### Which of the crystals of three elements reaches the wanted density

Among 9 crystals of three elements, the aim is to find a crystal with a density of 5.3 g/cm³, within 0.2 g/cm³. Each candidate is calculated in turn, using MACE-MPA-0 in MACE 0.3.16. For all candidates the mean atomic mass is known in advance, as the following table shows.

```
candidate	structure	mean atomic mass (u)
TaNbAs4	P2/c	95.59
ScPtSb	half-Heusler	120.60
AlGaO3	Cc	28.94
Mg6InAg	P4/mmm	46.06
La2SO2	P-3m1	68.38
FeRuSi4	R-3m	44.88
In5As2P3	R3m	81.69
SrPd4O8	R-3m	49.33
Ge3Sn4Pb	Pm	112.49
```

The choice is guided by earlier results for crystals of three elements, where the density is mostly higher when the mean atomic mass is higher. Starting the search, Ge3Sn4Pb is calculated first and gives 6.0 g/cm³. With the last result too high, TaNbAs4 is chosen next for its lower mean atomic mass of 95.59 u. Its calculation gives 8.7 g/cm³. For TaNbAs4 the value moved away from the target, which the rule of thumb did not predict. The mean atomic mass therefore does not decide the outcome alone, and the search continues. Since the result lies above the target, a crystal with a lower mean atomic mass is taken next: FeRuSi4, at 44.88 u, which gives 5.3 g/cm³. This crystal satisfies the target within the tolerance, which ends the search after three runs.